Among 9 crystals of space group P3m1 that contain selenium, a crystal with an effective hole mass of 1.407 mₑ, within 0.030 mₑ, is sought. Calculations with rVV10 in VASP are carried out for one candidate after another. Earlier calculations provide the minimum direct gap of every candidate. The values are shown below.

```
candidate,minimum direct gap (eV)
W2SeS3,1.274
Al4TeSeS2,0.944
ScGeSnSbSe5,0.716
ScGe2SbSe5,0.670
W4Te7Se,0.556
Mo4Te7Se,0.548
Mo2TeSeS2,1.073
Mo2SeS3,1.143
ZnPbSe2,1.168
```

The choice was guided by earlier results for crystals of space group P3m1 that contain selenium, in which the effective hole mass is mostly smaller where the minimum direct gap is larger. The first candidate is W4Te7Se, and its effective hole mass comes out as 1.210 mₑ. With the result too low, Mo4Te7Se is taken next, as its minimum direct gap of 0.548 eV is smaller. It gives 1.394 mₑ. The target 1.407 mₑ is thereby met, so this crystal was taken as the one looked for.